So here's the problem: for C (diamond), what uniaxial strain along z gives a band gap of 4.23 eV, to within 0.04 eV? We'll work it out with r2SCAN calculations in the unnamed code. Runs exist for -3, -2, -1.5, -1, -0.5 and 0 %. Those are the only settings we can pick from.

We start at 0 % and get 4.36 eV. So the opening run was at the edge of the range, and it gave too high a value. There is no room to go further out, which means every remaining candidate is on one side. We take -1 % next and get 4.11 eV.

If we draw a straight line through the last two runs, it reaches the target at about -0.52 %. The nearest setting we can use is -0.5 %, and that gives 4.24 eV. That is within the tolerance, so the search ends here, after three runs.